We want to know the biaxial strain in the (001) plane for which the mean nearest-neighbour distance of SrCa2F6 (I4/mmm) comes to 2.385 Å within 0.002 Å. Calculations with PET-MAD-S 1.6, carried out in UPET 0.3.1, will tell us. Keep in mind that runs are available only at -2, -1, 0, +1 and +2 %, so the answer has to be one of these values.

We begin with a run at 0 %, which gives 2.393 Å. Our current result is too high, and we know that stretching a crystal usually moves its atoms apart. This tells us which side of the range to search, and the next run, with -2 %, gives 2.370 Å. Fitting a straight line through the last two runs, we expect the target at about -0.7 %, so the next run is at -1 %, the nearest possible setting. It gives 2.381 Å. Although the target of 2.385 Å lies between the results for -1 % and 0 %, which are neighbours among the available settings, neither result is close enough to count. The best we can report is -1 %, giving 2.381 Å. Interpolating linearly between the two results suggests that the target would be reached at about -0.7 %.